Target: a formation energy of -1.9052 eV/atom for Na6MnCl8 (Fm-3m), within 0.0070 eV/atom, set by share of Na replaced by K. Runs use PBEsol in SIESTA 5.4.2. The accessible settings are limited to 0, 33.3, 66.7, 83.3 and 100 %.

The search begins at 83.3 %, giving -1.9488 eV/atom. Too low, with no direction known from one run. A second run at 66.7 % gives -1.9066 eV/atom. The result is within the tolerance, so the search stops here, after two runs.